Which biaxial strain in its plane gives Sb2Te2S (single layer) a film height of 6.871 Å, to within 0.010 Å? We find out by calculating with PET-OMat-S+D3(BJ) in UPET. Here the calculations cover -0.75, 0, +0.75 and +1.5 % and no other settings.

Running first at 0 %, we get 7.011 Å.

We need a lower value but can't tell the direction from one run, so we check +0.75 %. It gives 6.943 Å.

Fitting a straight line to the last two results, we land at roughly +1.54 %. The closest setting is +1.5 %, and there we get 6.877 Å.

We now hit 6.871 Å within the tolerance, which finishes the search after three runs.